Aim: the biaxial strain in the (001) plane that brings the density of VO2 (C2/m) to 3.780 g/cm³, within 0.005 g/cm³. Method: PET-OMat-S in UPET 0.3.1. I can run the calculations only at the following settings: -0.8, 0, +0.8 and +1.6 %.

My first calculation is at 0 %, with a result of 3.821 g/cm³. The result so far is too high. Since stretching a crystal usually lowers its density, I move to +1.6 %, which gives 3.751 g/cm³. I estimate the target at about +0.94 % with a straight line through the previous two runs. Running at +0.8 %, the nearest setting, I obtain 3.783 g/cm³. This is close enough to 3.780 g/cm³, so no further run is needed.

I list the complete sequence of runs below, in the order in which I performed them.

```
strain (%),density (g/cm³)
0,3.821
1.6,3.751
0.8,3.783
```